### Matching a required formation energy within crystals of space group P4/mmm that contain platinum

Using SevenNet-l3i5 in SevenNet 0.13.0, we calculate the formation energy of 9 crystals of space group P4/mmm that contain platinum in sequence until one reaches -0.1050 eV/atom within 0.0200 eV/atom.

The candidates and their volume per atom, as obtained in earlier calculations, are:

```
candidate  volume per atom (Å³)
InPt5P                   16.184
Hf2CuPt                  17.773
Ti2CuPt                  15.223
Zr2CuPt                  18.179
Ta2CuPt                  16.146
CoNi6Pt                  11.497
Ni9PdPt2                 12.155
CoNiPt4                  13.798
InPt5Si                  16.333
```

Prior data on crystals of space group P4/mmm that contain platinum link a larger volume per atom with a lower formation energy in most cases. This relation directs the search. The search begins with Ni9PdPt2. Its calculated formation energy is -0.0539 eV/atom. Too high: the next candidate needs a larger volume per atom. CoNiPt4, at 13.798 Å³, yields -0.0723 eV/atom. Drawing a straight line through the last two results suggests a volume per atom near 16.718 Å³. The nearest remaining candidate is InPt5Si (16.333 Å³), giving -0.5492 eV/atom. Since the value lies below the target, we choose Ti2CuPt, a crystal with a smaller volume per atom (15.223 Å³). It returns -0.5025 eV/atom. Outcome of the search: no match. The guiding rule and the data so far call for a volume per atom between 13.798 Å³ and 15.223 Å³. No untried candidate lies in this window. Across four runs, the closest value, -0.0723 eV/atom, was obtained for CoNiPt4.